Task: among 12 crystals that contain titanium, find one with a density of 6.96 g/cm³ (tolerance 0.20 g/cm³). Method: PBEsol+D4, in GPAW, one candidate per run. Each candidate, with its mean atomic mass, which is already known:

```
candidate  structure  mean atomic mass (u)
Ti2O       CdI2 type                  37.2
TiC        rock salt                  29.9
TiSe2      CdI2 type                  68.6
Ti3Si          Fm-3m                  42.9
TiO          WC type                  31.9
TiRh       CsCl type                  75.4
TiNb            Cmmm                  70.4
TiAu         WC type                 122.4
BaTiO3          P4mm                  46.6
TiS2       CdI2 type                  37.3
TiSe       NiAs type                  63.4
TiCo       CsCl type                  53.4
```

Among crystals that contain titanium, a higher mean atomic mass has mostly gone with a higher density in earlier results. The choice of candidate follows this trend.

First, TiC. Result: 5.06 g/cm³. Below the target, so the choice moves to a higher mean atomic mass. TiCo (53.4 u) gives 7.08 g/cm³. This crystal is the one sought, and the search ends.